Calculations with VASP 6.6.1 at the PBEsol level are used to find the biaxial strain in the (100) plane at which SiO2 (rutile) has a maximum zone-centre phonon frequency without LO shift of 900 cm⁻¹ ± 2 cm⁻¹. The permitted settings are -2, -1, 0, +1 and +2 %. No other values can be requested.

The first run, at -1 %, gives 936 cm⁻¹. Too high. To find the direction, the next run is made at -2 %, giving 945 cm⁻¹. Fitting a straight line to the last two results puts the target near +3.0 %. The run at +2 %, the closest available setting, gives 900 cm⁻¹. This is within the tolerance, and the search ends.